The aim is to find the biaxial strain in the (001) plane at which ScNbO4 (P2/c) attains a strain normal to the plane of 0.95 %, to within 0.20 %. Calculations with PBEsol in VASP provide the answer. Only the settings -2, -1, +1 and +2 % enter the calculations, so the answer must come from among them.

The first run, at +2 %, gives −1.75 %. The search now has a value that is too low. Because a crystal that is stretched in a plane usually gets thinner across it, it turns to −1 %, and this run produces 0.85 %. With this result inside the tolerance, the search concludes.